**The shear strain between [1-100] and [0001] that gives HfBe5 (P6/mmm) a chosen mean nearest-neighbour distance**

The target is a mean nearest-neighbour distance of 2.2273 Å for HfBe5 (P6/mmm), within 0.0020 Å. The setting to vary is shear strain between [1-100] and [0001]. Each run uses MACE-MPA-0 in MACE. The settings at which a calculation may be performed are restricted to 0, +1.5, +3 and +4.5 %.

The first run is at +3 %. It gives 2.2181 Å. The result falls short of the target. A second run is needed to find the direction. At +1.5 % the value is 2.2284 Å. The value is close enough to the target. No further runs are needed. Exactly 2.2273 Å lies at about +1.66 %. This follows from interpolating between the runs.